The question was which of 10 crystals that contain silver has an effective hole mass of 1.8 mₑ, to within 0.1 mₑ. I calculated the effective hole mass for one candidate at a time with r2SCAN+D3(BJ) in the unnamed code.

The candidates' band gaps, from calculations done earlier, are set out in this table:

| candidate | band gap (eV) |
|---|---|
| GaAg2BS4 (I-4) | 2.19 |
| ScAlCuAgS4 (I-4) | 1.80 |
| Zn2AlAgSe2S2 (Fmm2) | 2.06 |
| ScAgO2 (R-3m) | 2.53 |
| CaMgAlAgS4 (I-4) | 2.74 |
| LiIn2AgSe4 (I-4) | 1.32 |
| GaAg2BSe2S2 (C2) | 1.75 |
| Ag2SnSeS2 (Cmc2_1) | 0.47 |
| LiGa2AgSe4 (I-4) | 1.86 |
| VAgO3 (Fd-3m) | 0.92 |

Among crystals that contain silver, a larger band gap usually goes with a larger effective hole mass, at least in earlier results. That steered which candidates I picked. VAgO3 was calculated first and gave an effective hole mass of 0.8 mₑ. That is too low, so the next candidate had a larger band gap: GaAg2BS4, at 2.19 eV. It gave 0.8 mₑ. The value falls short, which calls for a larger band gap. CaMgAlAgS4, with 2.74 eV, gave 1.8 mₑ. This crystal fits the target, so no further candidates needed checking.